The question is at which biaxial strain in the (001) plane the volume per atom of ReWO6 (P4/mmm) reaches 13.40 Å³, within 0.05 Å³. I answered it with SevenNet-0 calculations in SevenNet. Runs are restricted to the following settings: -3.6, -2.4, -1.2 and 0 %.

I started at 0 %, which gives 14.00 Å³.

So far the value is too high. The next setting follows from the fact that stretching a crystal usually gives it more volume, which points to -1.2 %. Its result is 13.69 Å³.

A straight line through the last two runs reaches the target at about -2.3 %. The nearest available setting is -2.4 %, which gives 13.39 Å³.

That meets the target within the tolerance, and the search ends there.